**A screen of films that contain lanthanum for a target band gap**

The target is a band gap of 0.70 eV, within 0.10 eV. The candidates are 10 films that contain lanthanum. One candidate at a time is calculated with r2SCAN in VASP 6.6.1. The mean nearest-neighbour distance of every candidate is known from earlier calculations. It is listed below.

| candidate | crystal structure | film | mean nearest-neighbour distance (Å) |
|---|---|---|---|
| LaScGe(100) | I4/mmm | 4.3 Å | 2.8369 |
| LaZnSbO(100) | P4/nmm | 8.4 Å | 2.4569 |
| LaCl3(0001) | P6_3/m | 6.6 Å | 2.8010 |
| LaAu(010) | Cmcm | 11.4 Å | 3.1341 |
| LaRhGe3(100) | I4mm | 6.6 Å | 2.5833 |
| LaCuSeO(100) | P4/nmm | 4.0 Å | 2.3409 |
| LaSO(110) | Cmce | 8.0 Å | 2.1967 |
| La2O3(10-11) | P-3m1 | 8.9 Å | 2.2901 |
| LaTi2TaO8(100) | I-4m2 | 10.6 Å | 1.8701 |
| LaOs2Si2(100) | I4/mmm | 4.2 Å | 2.5318 |

This search draws on earlier results for films that contain lanthanum. In those, the band gap was mostly smaller when the mean nearest-neighbour distance was larger. The next candidate is chosen accordingly.

1. The calculation for LaRhGe3(100) comes first. Its band gap is 0.00 eV.
2. A result that is too low calls for a smaller mean nearest-neighbour distance. The candidate LaZnSbO(100) has 2.4569 Å. It yields 0.76 eV.

This crystal meets the target of 0.70 eV. The search ends here.